Selection of a crystal with a required c-axis phonon-limited resistivity at 300 K from crystals of three elements

This entry records the search for a crystal, among 15 crystals of three elements, with a c-axis phonon-limited resistivity at 300 K of 13.7 μΩ cm, within 1.0 μΩ cm. The c-axis phonon-limited resistivity at 300 K is calculated with PBEsol in the unnamed code, one candidate at a time. The Drude plasma energy of each candidate is known from earlier calculations and is listed below.

```
candidate  structure  Drude plasma energy (eV)
Hf3C2N         P-3m1                      5.47
LaAu2Ge2      I4/mmm                      4.86
YTiGe         P4/nmm                      2.50
InAgAu2        I-4m2                      7.52
NbNiGe        P6_3mc                      2.50
InAu2Pd         P3m1                      6.31
Ag2AuSn        P-3m1                      8.43
TiWGe4        P4/mmm                      4.54
Hf2Al3Rh        R-3m                      3.79
BaRh2As2      I4/mmm                      4.14
Ta3MoN2         P3m1                      5.31
ZrHfN2        P4/mmm                      9.09
CuAuPd2         P3m1                      5.75
GaAg2Au        P-6m2                      7.07
Ru3WSi2       P4/mmm                      5.57
```

Among crystals of three elements, earlier results indicate that a higher Drude plasma energy mostly goes with a lower c-axis phonon-limited resistivity at 300 K. The choice of candidates follows this trend. Calculated first, InAgAu2 gives a c-axis phonon-limited resistivity at 300 K of 9.4 μΩ cm. This lies below the target. With its lower Drude plasma energy of 7.07 eV, GaAg2Au is calculated next and gives 6.5 μΩ cm. The result for GaAg2Au moved away from the target, contrary to the rule of thumb, which shows that the Drude plasma energy alone does not decide the outcome. The search continues. With the value too low, InAu2Pd is chosen next for its lower Drude plasma energy of 6.31 eV. The calculation returns 11.9 μΩ cm. The straight line defined by the last two results meets the target at a Drude plasma energy of approximately 6.06 eV. The next calculation is therefore for CuAuPd2, whose Drude plasma energy of 5.75 eV is the closest available, and it gives 7.0 μΩ cm. With CuAuPd2, the value departs from the target rather than approaching it, so the Drude plasma energy cannot be the sole guide. The search is continued. With the value too low, Hf3C2N is chosen next for its lower Drude plasma energy of 5.47 eV. The calculation returns 13.6 μΩ cm. The deviation from the target is within the tolerance, which identifies this crystal as the one sought.